Calculations with MACE-MPA-0, run in MACE, can tell us at which biaxial strain in the (0001) plane the density of ScGa2InO6 (R3) comes to 5.742 g/cm³, within a tolerance of 0.008 g/cm³. The calculations can only be carried out at a fixed set of settings, namely 0, +0.8, +1.6 and +2.4 %.

The search opens at 0 %, with a result of 5.856 g/cm³. The value so far is too high. Since stretching a crystal usually lowers its density, the next setting to try is +0.8 %, on the side this points to. It gives 5.801 g/cm³. A straight line through the last two runs reaches the target at about +1.66 %. The nearest available setting is +1.6 %, which gives 5.747 g/cm³. This result is within the tolerance, which brings the search to an end.